Using SevenNet-l3i5 in SevenNet, I calculate the formation energy of one candidate at a time until one of 13 crystals of three elements reaches −0.70 eV/atom, within 0.10 eV/atom. The following table lists the mean nearest-neighbour distance for every candidate, as known from earlier calculations.

| candidate | mean nearest-neighbour distance (Å) |
|---|---|
| EuAl2In2 (Imm2) | 2.8548 |
| KCdCl3 (cubic perovskite) | 2.8481 |
| HfV2C3 (C2/m) | 2.1095 |
| Ga3In2Sb5 (C2) | 2.7245 |
| Al4Ni3Pt (P4/mmm) | 2.5259 |
| TiSi3O8 (Fmm2) | 1.6388 |
| ZrTiO4 (P2/c) | 1.9672 |
| LaOs3Si2 (P6/mmm) | 2.6127 |
| AlGa4P5 (Imm2) | 2.3760 |
| Hf2CN (P-6m2) | 2.2881 |
| ZrVC2 (P4/mmm) | 2.2294 |
| HfNbNi2 (P4/mmm) | 2.6806 |
| Ca2Ti2O5 (P4/mmm) | 2.1057 |

Among crystals of three elements, a larger mean nearest-neighbour distance mostly goes with a higher formation energy, as earlier results show. This tells me which candidate to try.

I begin the search with LaOs3Si2 and obtain a formation energy of −0.45 eV/atom.

The result lies above the target. Next I take Al4Ni3Pt, with a smaller mean nearest-neighbour distance of 2.5259 Å, and obtain −0.75 eV/atom.

This candidate is the one I wanted, found after two runs.